For TiAl2 (Cmmm), we look for the strain along [010] under uniaxial stress that brings the volume per atom to 15.48 Å³, allowing a tolerance of 0.02 Å³. Each run is a calculation with PET-OMAD-S in UPET. The calculations are limited to a fixed set of settings, namely -2, -1, 0, +1 and +2 %, and no values in between are available.

At 0 %, the starting point, the result is 15.55 Å³. The value so far is too high. Since stretching a crystal usually gives it more volume, the next setting should lie on the side this indicates, and so we take -2 %, which gives 15.41 Å³.

The straight line through the two most recent results crosses the target close to -1.0 %. So we run at -1 %, the nearest setting, and get 15.48 Å³. This is within the tolerance, and the search is complete after three runs.